**The minimum direct gap across crystals that contain gallium and the choice of a candidate**

The aim of this numerical experiment is to find, among 11 crystals that contain gallium, one whose minimum direct gap is 1.45 eV within 0.07 eV. The minimum direct gap is calculated with r2SCAN in GPAW 26.7.0, one candidate at a time. As a preliminary step, the crystal structures had been relaxed with PBE+D3(BJ), and these structures were then used unchanged. The candidates are listed below together with their mean atomic mass, which is known beforehand.

```
candidate,mean atomic mass (u)
Ga6TeSe3S2 (P321),70.58
Al3Ga5S8 (P3m1),42.88
Ga4SeS3 (P3m1),56.76
GaInSe2 (P-6m2),85.62
AlGaCl6 (C2),38.68
GaInSe2 (P3m1),85.62
GaCuBr2Cl2 (Cm),60.66
GaSe (P-6m2),74.35
GaS (P6_3/mmc),50.89
Ga4TeSe2S (P3m1),74.56
GaSBr (Pmmn),60.56
```

In earlier results for crystals that contain gallium, those with a higher mean atomic mass have mostly shown a smaller minimum direct gap, and the selection of candidates relies on this. As the first candidate we take AlGaCl6. Its minimum direct gap comes out at 4.28 eV. To bring the value down toward the target, a crystal with a higher mean atomic mass is chosen next: GaInSe2 (P-6m2), at 85.62 u, which gives 0.91 eV. From the last two results on a straight line, the target lies at about 78.10 u in mean atomic mass. The run on Ga4TeSe2S (74.56 u) gives 1.02 eV. Because the last result is too low, we move to Ga6TeSe3S2, whose mean atomic mass of 70.58 u is lower. The calculation yields 1.49 eV. That agrees with the target of 1.45 eV closely enough, so this is the crystal in question, and the search stops.